For LaSe (rock salt), the pressure is sought at which the density comes to 6.83 g/cm³, with a tolerance of 0.02 g/cm³. Each run uses PBE as implemented in Quantum ESPRESSO 7.5. The available runs are restricted to the settings 0, 1.5, 3 and 6 GPa.

At 0 GPa, the first run yields 6.36 g/cm³.

It is known that pressure raises the density. With the present value too low, the appropriate next setting is 1.5 GPa, and it gives 6.49 g/cm³.

A straight line through the last two runs reaches the target at about 5.4 GPa. The nearest available setting is 6 GPa, which gives 6.84 g/cm³.

The target of 6.83 g/cm³ is reached at 6 GPa, where the result is 6.84 g/cm³, after three runs.